This search looks among 10 crystals with the zinc-blende structure for a shear modulus of 48 GPa, within 1 GPa, calculating one candidate at a time with MACE-MPA-0 in MACE 0.3.16. From earlier calculations, the mean nearest-neighbour distance is known for every candidate:

<table>
<tr><th>candidate</th><th>mean nearest-neighbour distance (Å)</th></tr>
<tr><td>SiSn</td><td>2.607</td></tr>
<tr><td>HfC</td><td>2.182</td></tr>
<tr><td>GaN</td><td>1.965</td></tr>
<tr><td>CdTe</td><td>2.881</td></tr>
<tr><td>AlAs</td><td>2.476</td></tr>
<tr><td>MgSe</td><td>2.601</td></tr>
<tr><td>AlSb</td><td>2.688</td></tr>
<tr><td>RbF</td><td>2.718</td></tr>
<tr><td>InAs</td><td>2.683</td></tr>
<tr><td>AlP</td><td>2.377</td></tr>
</table>

The choice is guided by earlier results for crystals with the zinc-blende structure: those with a larger mean nearest-neighbour distance mostly have a lower shear modulus. The search begins with CdTe, which gives 12 GPa. Too low. Next comes AlAs, whose mean nearest-neighbour distance is smaller at 2.476 Å, and it gives 35 GPa. Drawing a straight line through the last two results points to a mean nearest-neighbour distance of about 2.247 Å. HfC, with 2.182 Å, is nearest among those left and gives 48 GPa. That value lies within the tolerance, and the search among crystals ends here after three runs.